Search over biaxial strain in the (001) plane for a wanted volume per atom of Al4CoNi2Pt (I4/mmm)

The question was at which biaxial strain in the (001) plane the volume per atom of Al4CoNi2Pt (I4/mmm) reaches 13.44 Å³, within 0.01 Å³. It was answered by calculations with EAM in LAMMPS. The answer has to be looked for among -1.5, -1, -0.5 and 0 %, since runs are possible at these settings only.

The first run, at 0 %, gave 13.49 Å³. It is known that stretching a crystal usually gives it more volume. With the current value too high, the search was therefore moved to -1 %, where 13.41 Å³ was found. A straight line through the last two results gives about -0.63 % for the target. The nearest available setting is -0.5 %, which gave 13.44 Å³. At -0.5 %, the value of 13.44 Å³ meets the target. The search took three runs.